The question is which of 13 crystals that contain cadmium has a Young's modulus of 96.68 GPa, to within 2.00 GPa. The Young's modulus is calculated for one candidate at a time with PET-OMat-S in UPET.

For each candidate, the volume per atom from previous calculations is listed below.

| candidate | structure | volume per atom (Å³) |
|---|---|---|
| NbVZnCdO7 | P1 | 14.8 |
| Ti3CdC | Pm-3m | 15.3 |
| ZnCd4Te4Se | R3m | 33.6 |
| Cd4Co3 | C2/m | 17.1 |
| Zn2Cd4Se3S3 | P3m1 | 25.9 |
| MgZn3Cd4Te5Se3 | Pm | 30.9 |
| CdSnO2 | P4/mmm | 15.1 |
| CdSn3S4 | Pm-3m | 24.0 |
| Cd2Ge2Bi3P | C2 | 32.5 |
| ZnCd4TeS4 | I-4m2 | 26.7 |
| Mg2Cd2TeSeS2 | Amm2 | 28.0 |
| ZnCd2Te2Se | I-4m2 | 31.9 |
| CdZnS2 | R3m | 23.1 |

Earlier results for crystals that contain cadmium show that those with a larger volume per atom mostly have a lower Young's modulus, which guides the choice here.

The first candidate is ZnCd4TeS4, and its Young's modulus comes out as 48.20 GPa.

As the result is below the target, the next candidate should have a smaller volume per atom. CdZnS2, at 23.1 Å³, comes out at 63.11 GPa.

A straight line through the last two results puts the target at a volume per atom of about 15.0 Å³. Of those left, CdSnO2 (15.1 Å³) is nearest, and it gives 97.49 GPa.

This crystal is the one sought, and the search ends.